The question considered here is which of 11 crystals that contain tellurium has a bulk modulus of 60.4 GPa, within 1.0 GPa. The bulk modulus is calculated for one candidate at a time with PBE in the unnamed code.

The table below gives, for each candidate, the mean nearest-neighbour distance obtained in earlier calculations.

\begin{tabular}{lr}
\hline
candidate & mean nearest-neighbour distance (Å) \\
\hline
Cd3Te2Se (P3m1) & 2.77 \\
Be3CdTe2S2 (R3m) & 2.32 \\
Ga2Te3 (Cc) & 2.63 \\
Na4MgTe2Br2 (I4/mmm) & 2.87 \\
Sn2PbTe2Se (P3m1) & 3.11 \\
ZnHgTeS (P-4m2) & 2.56 \\
CdPb2Te2Se (P-3m1) & 3.09 \\
Zn6Te2SeS3 (P31m) & 2.43 \\
Cd2TeSe (P-4m2) & 2.74 \\
Zn3CdTe2S2 (Cmm2) & 2.50 \\
MgPb4Te2Se3 (R3m) & 3.08 \\
\hline
\end{tabular}

For crystals that contain tellurium, previous results indicate that the bulk modulus is mostly lower where the mean nearest-neighbour distance is larger. The choice of the next candidate is based on this trend. The search begins with MgPb4Te2Se3. Its bulk modulus is calculated to be 45.0 GPa. A smaller mean nearest-neighbour distance is called for, as the last value was too low. For Cd2TeSe, with a mean nearest-neighbour distance of 2.74 Å, the calculation gives 39.5 GPa. For Cd2TeSe, the value departs from the target rather than approaching it, which shows that the mean nearest-neighbour distance is not all that matters. The search goes on. Being too low, this result points to a crystal with a smaller mean nearest-neighbour distance. The choice falls on Be3CdTe2S2 (2.32 Å), which yields 60.2 GPa. The search thus ends with this crystal, whose value matches the target of 60.4 GPa within the tolerance.